For RbN2 (I4/mmm), the maximum zone-centre phonon frequency without LO shift is to be brought to 1957 cm⁻¹, within 1 cm⁻¹, by varying the biaxial strain in the (100) plane. Calculations with PBEsol in VASP supply the values. Calculations are available only at -1.5, -0.75, 0, +0.75 and +1.5 %.

Run one is made at −1.5 % and gives 1975 cm⁻¹. A value too high at the extreme setting leaves settings on one side only. Of these, −0.75 % comes next. Its result is 1970 cm⁻¹. A linear estimate from the last two results puts the target near +1.20 %. The closest setting available, +1.5 %, gives 1957 cm⁻¹. The target was 1957 cm⁻¹. This result is within the tolerance, so no further run is needed.